Which of 12 phosphorus vacancies has a defect formation energy of 4.48 eV, within 0.05 eV? The defect formation energy is calculated with PET-OMat-S+D3(BJ) in UPET 0.3.1, one candidate at a time.

The table below lists the maximum shift of a host atom for each candidate, taken from earlier calculations.

| candidate | crystal structure | defect | max. shift of a host atom (Å) |
|---|---|---|---|
| GaAlP2 | R3m | P vacancy (next to 1 Al and 3 Ga), cell of 31 atoms | 0.278 |
| TaNbP2 | Imm2 | P vacancy (next to 4 Nb and 2 Ta), −2% biaxial strain in the (001) plane, cell of 35 atoms | 0.039 |
| Al2In2AsP3 | Cm | P vacancy (next to 1 Al and 3 In), +0.5% biaxial strain in the (001) plane, cell of 47 atoms | 0.332 |
| LiHgP | R3m | P vacancy, +3% biaxial strain in the (111) plane, cell of 23 atoms | 0.734 |
| Ga5As3P2 | Imm2 | P vacancy, cell of 29 atoms | 0.537 |
| In4AsP3 | P-43m | P vacancy, cell of 31 atoms | 0.493 |
| Ga2AsP | P-4m2 | P vacancy, cell of 31 atoms | 0.676 |
| Ga5InP6 | P3m1 | P vacancy (site 1 of 6), cell of 35 atoms | 0.208 |
| Mg2ZnAsP | P3m1 | P vacancy, cell of 29 atoms | 0.328 |
| Ga3AsP2 | Cm | P vacancy (site 3 of 4), cell of 23 atoms | 0.453 |
| In2AsP | P3m1 | P vacancy, cell of 35 atoms | 0.671 |
| Al4SbP3 | Amm2 | P vacancy (site 1 of 2), cell of 31 atoms | 0.747 |

Within phosphorus vacancies, earlier data show that crystals with a larger maximum shift of a host atom mostly have a lower defect formation energy. This is used to direct the search.

1. For the first candidate, the P vacancy in In4AsP3, the defect formation energy is found to be 2.14 eV.
2. As the value is below the target, the P vacancy in TaNbP2 is tried next, having a smaller maximum shift of a host atom (0.039 Å). It yields 4.45 eV.

This crystal fulfils the requirement. No further candidates are examined.